### Selecting from crystals of 5 elements by band gap

We have 12 crystals of 5 elements and want one with a band gap of 3.8 eV, give or take 0.2 eV. The band gap is calculated with HSE03, using VASP, for one crystal at a time. The structures used here had already been relaxed with another method, r2SCAN. The mean atomic mass of all candidates is known beforehand and is given in the table.

| candidate | structure | mean atomic mass (u) |
|---|---|---|
| Mg2Zn2SiGeO8 | Cm | 29 |
| Sr2CaMgC4O12 | Pm | 24 |
| GaInCu2W4O16 | C2 | 54 |
| Sc4AlGaIn2N8 | Fmm2 | 39 |
| Cu2HgSiTe3Se | Cm | 102 |
| AlGaInBiSb4 | I-4 | 113 |
| Sc6AlGa2InN10 | Amm2 | 35 |
| KLaZrTiO6 | I-4 | 41 |
| Mg2Ge2Te3SeS2 | Cm | 72 |
| AlInAg2W4O16 | P2 | 56 |
| GeSnSb2Te4Se | Cm | 114 |
| Mg2Ge2Te3Se2S | Cm | 77 |

For crystals of 5 elements, earlier results give a useful rule: the mean atomic mass and the band gap mostly move in opposite directions, so a higher mean atomic mass points to a smaller band gap. We let this guide the search.

For Cu2HgSiTe3Se, our first candidate, the calculation gives 0.5 eV.

We fell short, so next comes KLaZrTiO6, whose mean atomic mass of 41 u is lower. Its result is 3.9 eV.

That is within the tolerance, so this crystal is the one we wanted.